For a set of 10 crystals of space group R3m, a candidate with a minimum direct gap of 4.78 eV, within 0.10 eV, was sought. The calculations were performed with SIESTA 5.4.2 and WC, one candidate at a time.

The mean nearest-neighbour distance of each candidate, as known from earlier calculations, is listed in the following table.

| candidate | mean nearest-neighbour distance (Å) |
|---|---|
| Zn3GaInO6 | 1.9796 |
| Zn3Cd2SeS4 | 2.3854 |
| ZnCd4Te4Se | 2.6959 |
| CsClO3 | 1.8680 |
| HfPbO2F2 | 2.1678 |
| HfTiPb2O6 | 2.0935 |
| Mg2Zn3Se2S3 | 2.4000 |
| CaHfO2F2 | 2.1441 |
| MgZnTe2 | 2.6813 |
| Al3InP4 | 2.3928 |

Earlier results for crystals of space group R3m show that those with a larger mean nearest-neighbour distance mostly have a smaller minimum direct gap. This trend was used to guide the choice of candidates.

The first candidate was CaHfO2F2, for which a minimum direct gap of 4.54 eV was obtained. As the value was too low, HfTiPb2O6 was taken next because of its smaller mean nearest-neighbour distance of 2.0935 Å. A value of 2.61 eV was obtained. With HfTiPb2O6, the result departed from the target despite the rule of thumb, so the mean nearest-neighbour distance is evidently not decisive on its own. The search was then continued. As the value was too low, CsClO3 was taken next because of its smaller mean nearest-neighbour distance of 1.8680 Å. A value of 4.73 eV was obtained. This crystal is therefore the one that was sought, and the search was ended.